# Which of the crystals that contain gallium has the wanted transverse speed of sound

Using PET-MAD-S 1.6+D3(BJ) in UPET, we calculate the transverse speed of sound of 10 crystals that contain gallium one at a time until one lies within 0.08 km/s of 4.19 km/s.

Earlier calculations give the volume per atom for every candidate. These values are collected in the following table.

```
candidate   structure  volume per atom (Å³)
Ga3In2N5        I-4m2                 12.83
GaInAg2Se4        I-4                 25.92
Sc4GaN5          C2/m                 10.81
Al4GaAs5           Cm                 22.55
GaInAsP          Pmm2                 23.83
AlGa3Sb3As        R3m                 26.90
AlGa4As5          R3m                 22.47
AlGa4Sb5          R3m                 28.55
YScGaN3          Pmmm                 11.84
AlGa2As3         P3m1                 22.49
```

For crystals that contain gallium, earlier results link a larger volume per atom to a lower transverse speed of sound in most cases. The choice of candidates follows this rule.

First we calculate Al4GaAs5: the transverse speed of sound is 3.14 km/s.

Since the value is below the target, the next choice is YScGaN3, whose volume per atom is smaller at 11.84 Å³. The result is 4.18 km/s.

The search ends with this crystal, which meets the target after two runs.